Searching crystals that contain tin for a chosen effective hole mass

Which of 10 crystals that contain tin has an effective hole mass of 1.349 mₑ, within 0.080 mₑ? We calculate the effective hole mass of one candidate at a time with PBEsol in VASP.

Each candidate's band gap comes from earlier calculations and appears in the table below.

```
candidate            band gap (eV)
HfSnS4 (P2_1)                0.784
CaSn2PbO6 (R3m)              1.308
SrSnF4 (R-3m)                3.413
Si5SnN8 (I-4)                3.189
Si2GeSnS8 (P2)               1.942
ZnSnAsP (P-4)                0.313
TaSn2BiO6 (Amm2)             2.057
CsSnIBrCl (Pmm2)             0.533
Hf2SnPb3O9 (P4/mmm)          2.424
Zn3SnO4 (Imm2)               1.542
```

The search draws on a trend in earlier results for crystals that contain tin. Those with a larger band gap mostly show a larger effective hole mass.

First up is Zn3SnO4, yielding 0.795 mₑ. To raise the value, we try TaSn2BiO6, with a band gap of 2.057 eV, which is larger. It returns 0.662 mₑ. TaSn2BiO6 goes the wrong way, which shows that the band gap alone does not decide the outcome. We carry on. Since the value lies below the target, we choose Si5SnN8 for its larger band gap, 3.189 eV. Its result is 1.306 mₑ. With that, the search finds its crystal and ends.